To find the thickness of a film with (10-10) faces that gives CdTe (wurtzite) a band gap of 1.70 eV (within 0.03 eV), we ran a series of HSE06@PBE calculations in GPAW. Keep in mind that the geometries come from an earlier relaxation with PBE. For this question, the choice is limited to 4, 8.1, 12.1 and 16.2 Å, since those are the only settings at which runs are possible.

Run 1 is at 12.1 Å and yields 1.82 eV.
Too high. One run is not enough to know which way to go, so the next run is at 8.1 Å. It gives 2.00 eV.
The last step went the wrong way, so the next run is at 16.2 Å, on the other side. It gives 1.69 eV.
That result is close enough to the target, and the search ends.